This entry searches 10 films that contain gallium for an electron affinity of 3.833 eV within 0.030 eV, calculating one candidate at a time by PBE in GPAW. I list the band gap of each candidate as found in earlier calculations.

| candidate | crystal structure | film | band gap (eV) |
|---|---|---|---|
| AlGaInAs3(010) | Imm2 | 6.2 Å | 0.3 |
| GaCuTe2(110) | I-42d | 6.5 Å | 0.5 |
| Ga3BiAs2(100) | I-4m2 | 4.2 Å | 0.6 |
| Ga5SbAs4(010) | Cm | 4.1 Å | 1.4 |
| AlGaInSb3(11-20) | P3m1 | 9.0 Å | 0.8 |
| GaAuTe2(11-20) | R3m | 4.5 Å | 1.6 |
| Al2GaSb2As(11-20) | P3m1 | 8.6 Å | 0.8 |
| Ga2SiTe(11-20) | P3m1 | 6.2 Å | 0.6 |
| Ga3AlAs4(11-20) | P3m1 | 4.1 Å | 1.9 |
| CaGa2GeTe(11-20) | P6_3mc | 4.2 Å | 0.7 |

For films that contain gallium, earlier results show that a smaller electron affinity mostly comes with a larger band gap. This guides my choice among the candidates.

1. For CaGa2GeTe(11-20), the first candidate, the result is 3.576 eV.
2. The result stays under the target, so the next candidate should have a smaller band gap. For GaCuTe2(110), with 0.5 eV, I get 4.411 eV.
3. To bring the value down I take Ga3BiAs2(100), whose band gap of 0.6 eV is larger. It yields 3.826 eV.

This crystal meets the target of 3.833 eV, so the search ends here.